### The biaxial strain in the (001) plane that gives Al4CoNiPt2 (I4mm) a chosen volume per atom

At which biaxial strain in the (001) plane does the volume per atom of Al4CoNiPt2 (I4mm) reach 12.99 Å³? A deviation of 0.01 Å³ is allowed. The runs use PBEsol in VASP 6.6.1. The settings at which a calculation may be performed are restricted to -2, -1, 0, +1 and +2 %.

The first result is 13.06 Å³. It comes from the run at 0 %. So far the result was too high. It is known that stretching a crystal usually gives it more volume. That pointed to -1 % as the next setting. The run gave 12.99 Å³. The target is 12.99 Å³, and this is within the tolerance. We stop here.